### Candidates among crystals of space group Imm2 with a prescribed volume per atom

Which of 12 crystals of space group Imm2 has a volume per atom of 14.362 Å³, within 0.500 Å³? Candidates were calculated one after another with PBEsol in VASP.

Each candidate's mean atomic mass, known in advance, appears in the table below.

```
candidate      mean atomic mass (u)
Cd2SnTeS2                      89.2
BaSrPb2O6                      73.5
Zn3Se2S                        64.4
TiTa2Al8W                      67.5
LuYIn2O6                       59.0
Hf2SiC                         99.3
Zr2TaRuO8                      49.4
Zr2Hf2CN3                      74.2
ZnCd4Se3S2                     81.6
Al5Ga2InAs2N6                  38.9
La2HgSi2Pb                    123.6
NiPdIrSi6                      58.4
```

Guided by earlier results for crystals of space group Imm2, candidates were chosen on the basis that a higher mean atomic mass mostly goes with a larger volume per atom among them.

1. Starting with Zr2TaRuO8, we obtain a volume per atom of 11.943 Å³.
2. Next, NiPdIrSi6 was chosen for its higher mean atomic mass of 58.4 u, since the previous value was too low. It yields 14.601 Å³.

Accordingly, this is the crystal being sought, found after two runs.